## Which biaxial strain in the (001) plane gives Ag2O (Pn-3m) the in-plane stress I want

To find the biaxial strain in the (001) plane at which the in-plane stress of Ag2O (Pn-3m) comes to 0.07 GPa, give or take 0.01 GPa, I did a series of MACE-MPA-0+D3(BJ) runs in MACE. Runs are possible at -1.6, -0.8, +0.8 and +1.6 % and at no other settings.

The first run, at −1.6 %, gives −0.10 GPa. The result so far is too low. Since more stretching needs more tensile stress, I moved to +0.8 %, which gives 0.04 GPa. A straight line through the last two runs reaches the target at about +1.31 %. The nearest setting available is +1.6 %, which gives 0.07 GPa. That is close enough to 0.07 GPa, so I ended the search here.